This section concerns the pressure needed for the density of In5Cu6Ag (P3m1) to reach 8.20 g/cm³, within a tolerance of 0.04 g/cm³. I ran MACE-MPA-0 calculations in MACE 0.3.16 at successive settings. Calculations can be carried out only at the following settings: 0, 2, 4 and 8 GPa.

I began at 0 GPa and obtained 7.97 g/cm³. The value obtained so far was too low. Since pressure raises the density, I chose 4 GPa as the next setting, which gave 8.42 g/cm³.

The last two runs, joined by a straight line, point to about 2.0 GPa. At 2 GPa, the closest available setting, I obtained 8.21 g/cm³. This lies within the tolerance around the target of 8.20 g/cm³, so I ended the search after three runs.

The runs discussed so far are summarised below, in the order in which I made them.

```
pressure (GPa)  density (g/cm³)
0                          7.97
4                          8.42
2                          8.21
```